Target minimum direct gap among crystals of four elements

This section searches 10 crystals of four elements for a minimum direct gap of 2.7 eV ± 0.1 eV. Calculations use PBE+U in GPAW 26.7.0, one candidate at a time. Before the property calculations, each structure was relaxed with PBEsol. The following table lists the known mean atomic mass of each candidate.

```
candidate	structure	mean atomic mass (u)
Cu2PtWO6	R-3	60.2
AlGa3Cu4O8	P-3m1	38.6
Li2TaAsO6	R-3	36.6
Ti2SnPbO6	Fm-3m	51.8
AlInSn2O6	R3	47.5
Mg2GeSnO6	R3	33.6
ScIn2Cu3O6	C2/m	46.8
AlInCu2O4	P2/m	41.6
Zn2GeSnO6	R3	41.8
GaInCu2O4	P2/m	47.0
```

For crystals of four elements, earlier results indicate that the minimum direct gap is mostly smaller where the mean atomic mass is higher. Candidates are selected accordingly.

The first candidate is Zn2GeSnO6. Its minimum direct gap is 1.4 eV. This is too low, so a crystal with a lower mean atomic mass is next: Mg2GeSnO6, with 33.6 u. It gives 2.7 eV. Search complete: this crystal meets 2.7 eV.